# Dependence of the density of Sr2NbWO6 (P4/m) on pressure

The question is at which pressure the density of Sr2NbWO6 (P4/m) comes to 7.24 g/cm³ to within 0.03 g/cm³. It is answered by calculations with r2SCAN in VASP. The available settings are limited to 0, 4, 8 and 12 GPa, and each run uses one of these.

The first run is made at 12 GPa and gives 7.46 g/cm³. At this stage the result is too high, and pressure raises the density. Setting 4 GPa is therefore run next. It gives 7.19 g/cm³. Since the target falls between the values at 4 GPa and 12 GPa, 8 GPa is chosen next and yields 7.33 g/cm³. Settings 4 GPa and 8 GPa are neighbours, and the target of 7.24 g/cm³ lies between their results. Neither result is acceptable. The closest is that for 4 GPa, namely 7.19 g/cm³, and linear interpolation between the two suggests the target would be met at about 5.4 GPa.